This search looked for the thickness of a film with (110) faces that brought the band gap of MgSiN2 (I-42d) to 2.56 eV, with a tolerance of 0.03 eV, using PBE in VASP. The set of settings at which runs could be made was restricted to 4.9, 6.5, 8.2 and 9.8 Å.

The first run, at 6.5 Å, gave 2.29 eV. The result was too low. With only one point, the direction was unknown, so 9.8 Å was tried next, and it gave 2.56 eV. This met the tolerance, and no further runs were needed. In total, two runs were made.